Which of 12 crystals that contain gallium has a mean nearest-neighbour distance of 2.510 Å, to within 0.020 Å? To answer this, the mean nearest-neighbour distance is calculated with optB88-vdW in CP2K for one candidate at a time.

The table below gives the mean atomic mass of every candidate, which is known in advance.

| candidate | mean atomic mass (u) |
|---|---|
| GaN (rock salt) | 41.87 |
| Ga2PN (P-6m2) | 46.11 |
| Al3Ga2InAs6 (P3m1) | 65.40 |
| GaPt6SiGe (P-6) | 148.99 |
| GaInAg2S4 (I-4) | 66.07 |
| YScGaN3 (Imm2) | 40.93 |
| GaInN2 (P3m1) | 53.14 |
| GaP (P6_3/mmc) | 50.35 |
| Al3Ga3As4P2 (Cm) | 54.31 |
| GaBSb2 (P-4m2) | 81.01 |
| GaAlAs2 (P-4m2) | 61.64 |
| AlGa3SbAs2P (Pm) | 67.34 |

For crystals that contain gallium, earlier results suggest that a higher mean atomic mass usually accompanies a larger mean nearest-neighbour distance, and the candidates are chosen with this in mind.

For Ga2PN, the first candidate, the calculation yields 2.111 Å. This result is too low, so a crystal with a higher mean atomic mass is taken next: GaBSb2, with a mean atomic mass of 81.01 u. It gives 2.453 Å. The result lies below the target. A candidate with a higher mean atomic mass is therefore selected, namely GaPt6SiGe, at 148.99 u, and its calculation yields 2.509 Å. This identifies the crystal sought, and the search concludes after three runs.